Finding a suitable elastic constant C11 among crystals that contain aluminium

Among 11 crystals that contain aluminium, we search for one whose elastic constant C11 equals 61 GPa to within 10 GPa. Each candidate is calculated in turn with SevenNet-0 in SevenNet. For each candidate, the table below lists the formation energy obtained in earlier calculations.

```
candidate,structure,formation energy (eV/atom)
Sc2AlGa2N5,R3m,-1.0299
Al2In2BiAs3,R3m,-0.2308
ZnAlPb,P4mm,0.1522
Al5As4P,I-4,-0.5264
AlGa4As4N,R3m,-0.2299
Al5AsP4,I-4m2,-0.6176
Al3NiCu,P3m1,-0.4338
Al2Ga4AsN5,P3m1,-0.6383
Al2PN,R-3m,-0.5310
ScAl2N3,I-4m2,-1.4492
LuSc2AlO6,R3,-3.4175
```

Earlier results for crystals that contain aluminium show that those with a higher formation energy mostly have a lower elastic constant C11. This trend guides the choice among the candidates.

For ScAl2N3, the first candidate, the calculated elastic constant C11 is 316 GPa. Since the value is too high, we move to a crystal with a higher formation energy, namely ZnAlPb at 0.1522 eV/atom. Its result is 46 GPa. From a linear estimate based on the last two results, the target should lie at a formation energy near 0.0632 eV/atom. The nearest remaining candidate, AlGa4As4N at -0.2299 eV/atom, gives 67 GPa. Since this result falls within the tolerance, this is the crystal that was sought, found after three runs.